## Setting the mean nearest-neighbour distance of Mo4Te4Se3S (P3m1) through the choice of biaxial strain in the (0001) plane

At which biaxial strain in the (0001) plane does the mean nearest-neighbour distance of Mo4Te4Se3S (P3m1) reach 2.5955 Å, within 0.0010 Å? PBE+D3(BJ) calculations in VASP 6.6.1 answer this. Only -1.6, -0.8, 0, +0.8 and +1.6 % are available as settings for the runs.

The run at 0 % comes first and returns 2.5907 Å. The value so far is too low. Since stretching a crystal usually moves its atoms apart, the next setting is +0.8 %, which gives 2.5961 Å. That meets the target 2.5955 Å within the tolerance. Search complete after two runs. Between the runs, interpolation gives about +0.711 % for a value of exactly 2.5955 Å.